The aim is to find the biaxial strain in the (100) plane at which the minimum optical phonon frequency of AlCuTe2 (I-42d) equals 57.0 cm⁻¹ to within 0.4 cm⁻¹. Calculations were performed with PBEsol in the unnamed plane-wave code. The computed settings are restricted to -3, -1.5, 0, +1.5 and +3 %.

The first run, at +1.5 %, gives 58.5 cm⁻¹.

Too high. With only one run, the direction is unknown, so -1.5 % was tried next. The result is 54.9 cm⁻¹.

From a straight line through the previous two runs, the target is expected at about +0.3 %. The next run was therefore made at 0 % and gives 57.2 cm⁻¹.

With this result inside the tolerance, the search is complete. It required three runs.